Searching among crystals that contain silver for a target elastic constant C11

To find a crystal with an elastic constant C11 of 34 GPa, within 4 GPa, among 16 crystals that contain silver, the candidates are calculated successively with PBE in GPAW 26.7.0. The table below lists the formation energy of each candidate, taken from earlier calculations.

\begin{tabular}{lr}
\hline
candidate & formation energy (eV/atom) \\
\hline
InAgSn (half-Heusler) & 0.1005 \\
TiTl2AgF6 (Fm-3m) & -2.2391 \\
TiAg (CsCl type) & 0.1239 \\
Ag4I3Cl (Pm-3m) & -0.3074 \\
AgCl (rock salt) & -0.4482 \\
Ag3SI (R3) & -0.1294 \\
BaAgBi (P6\_3/mmc) & -0.6784 \\
LiGa2Ag (Heusler) & -0.1789 \\
KAgBr2 (P-3m1) & -1.0744 \\
KAg2PS4 (I-42m) & -0.4870 \\
NbAg3S4 (P-43m) & -0.5082 \\
CdAg (CsCl type) & -0.0650 \\
LiAgBrCl (P4/mmm) & -1.0423 \\
Co3Ag (Cu3Au type) & 0.3473 \\
AgPb (CsCl type) & 0.0836 \\
ZrCu2Ag (Heusler) & -0.0984 \\
\hline
\end{tabular}

The choice is guided by a trend in earlier results for crystals that contain silver: those with a higher formation energy mostly show a higher elastic constant C11.

For AgPb, the first candidate, the calculation yields 57 GPa. Being too high, this value points to a crystal with a lower formation energy. LiGa2Ag, with -0.1789 eV/atom, is calculated next and gives 56 GPa. The result lies above the target. A candidate with a lower formation energy is therefore selected, namely AgCl, at -0.4482 eV/atom, and its calculation yields 54 GPa. This result is too high, so a crystal with a lower formation energy is taken next: BaAgBi, with a formation energy of -0.6784 eV/atom. It gives 80 GPa. The result for BaAgBi has moved away from the target, contrary to the rule of thumb, which indicates that the formation energy is not the only factor involved. The search nonetheless continues. Since the value exceeds the target, the next candidate should have a lower formation energy. The choice falls on LiAgBrCl (-1.0423 eV/atom), which gives 49 GPa. A straight line through the preceding two results meets the target at a formation energy of approximately -1.2184 eV/atom. The candidate closest to this is KAgBr2, with -1.0744 eV/atom, and it yields 33 GPa. Accordingly, this is the crystal that was looked for, and no further candidates need be examined.